Finding the pressure for a set lattice parameter b in Ta5NbN6 (Cm)

Here, PET-MAD-S 1.6 calculations in UPET 0.3.1 locate the pressure that gives Ta5NbN6 (Cm) a lattice parameter b of 5.7688 Å to within 0.0060 Å. Runs are possible at 0, 5, 10 and 20 GPa only.

The first run, at 0 GPa, gives 5.8321 Å. The current value is too high. It is known that pressure usually shortens the lattice parameters. This points the search to 5 GPa, and the run there gives 5.7985 Å.

By a linear estimate from the last two runs, the target lies at about 9.4 GPa. At the nearest setting, 10 GPa, the result is 5.7671 Å. The value falls within the tolerance of the target, which ends the search.